**Screening crystals of space group Fm-3m for a target bulk modulus**

Calculations with PET-OMAD-S in UPET 0.3.1 are run on one candidate at a time to find which of 12 crystals of space group Fm-3m has a bulk modulus of 157.74 GPa, within 8.00 GPa.

The table sets out the volume per atom of every candidate, as known from earlier calculations.

| candidate | volume per atom (Å³) |
|---|---|
| VW3 | 15.04 |
| Sr6HfO8 | 16.98 |
| Li3Pb | 18.09 |
| MgAg6Cl8 | 21.35 |
| Rb2NbVO6 | 12.13 |
| VMo3 | 14.70 |
| Sc6InSnC2 | 18.11 |
| Sc6InSnB2 | 19.66 |
| V3W | 13.62 |
| CuW2O6 | 12.51 |
| TaNb3 | 17.58 |
| Cs2InAgCl6 | 27.96 |

In crystals of space group Fm-3m, as earlier results show, a lower bulk modulus mostly accompanies a larger volume per atom. The search uses this as a guide.

Candidate one is Li3Pb: 25.66 GPa. That is too low. The next candidate has a smaller volume per atom: Rb2NbVO6 (12.13 Å³), which gives 176.71 GPa. A linear estimate from the last two results places the target near a volume per atom of 12.88 Å³. The closest remaining candidate is CuW2O6, at 12.51 Å³, which gives 236.10 GPa. Against the rule of thumb, CuW2O6 lands further from the target. The volume per atom alone does not decide the outcome, and the search goes on. As the value is above the target, TaNb3 is chosen next for its larger volume per atom of 17.58 Å³. It yields 153.50 GPa. The search ends with this crystal, which meets the target after four runs.